At what biaxial strain in the (0001) plane does GaBP2 (R3m) reach a density of 3.804 g/cm³, to within 0.010 g/cm³? To find out, we run PBE calculations in VASP at several settings. The settings available for a run are -2, -1, 0, +1 and +2 %, and nothing in between.

At 0 %, the first calculation comes out at 3.677 g/cm³. The result so far is too low. Since stretching a crystal usually lowers its density, the next run moves to -1 %, which gives 3.739 g/cm³.

The last two results, joined by a straight line, point to about -2.0 %. Running at the nearest available setting, -2 %, gives 3.803 g/cm³. The result falls within the tolerance, which completes the search.